**Finding a wanted maximum atomic spin moment among crystals that contain manganese**

The question is which of 10 crystals that contain manganese has a maximum atomic spin moment of 3.320 μB, within 0.090 μB. I calculated the maximum atomic spin moment for one candidate at a time, with PBEsol in GPAW 26.7.0.

I looked up the mean nearest-neighbour distance for each candidate in earlier calculations. The table below lists them.

| candidate | structure | mean nearest-neighbour distance (Å) |
|---|---|---|
| MnB | Pnma | 1.97 |
| MnFe2Co2Ni7 | P-4m2 | 2.45 |
| Mn3ZnTe4 | P-43m | 2.66 |
| MnBO3 | R-3 | 1.51 |
| MnNi6Pt | Fm-3m | 2.52 |
| MnNi2Sb | Heusler | 2.58 |
| Mn4Te3Se | Pm-3m | 2.77 |
| Mn2Au5 | C2/m | 2.79 |
| MnCdTe2 | P4/mmm | 2.92 |
| MnWB8 | P2/m | 1.83 |

The choice was guided by earlier results for crystals that contain manganese. In those, a larger mean nearest-neighbour distance mostly came with a larger maximum atomic spin moment.

I started with MnFe2Co2Ni7, which gives 2.883 μB. That is too low. So the next candidate has a larger mean nearest-neighbour distance: Mn3ZnTe4, at 2.66 Å. It gives 4.155 μB. The linear estimate from the last two results points to a mean nearest-neighbour distance near 2.52 Å. The closest remaining candidate is MnNi6Pt, with 2.52 Å. Its result is 3.299 μB. With 3.299 μB, MnNi6Pt is within the tolerance. The search ended after three runs.